### Band gap of ZnAl2O4 (spinel) as a function of strain along [111] under uniaxial stress

The question addressed here is at which strain along [111] under uniaxial stress the band gap of ZnAl2O4 (spinel) comes to 5.85 eV, allowing a deviation of 0.01 eV. Calculations with HSE06@PBE, run in GPAW 26.7.0, are used to answer it. The calculations start from crystal structures that had previously been relaxed with PBEsol. Calculations in this data set can be run only at 0, +0.75, +1.5 and +2.25 %, and no intermediate settings are available.

At 0 %, the starting point, the calculation yields 5.91 eV. The search began at one end of the settings, where the result turned out too high. Only one direction was left open after that, and the following run, at +0.75 %, gave 5.85 eV. As this lies within the tolerance of the target, the search ended at this point.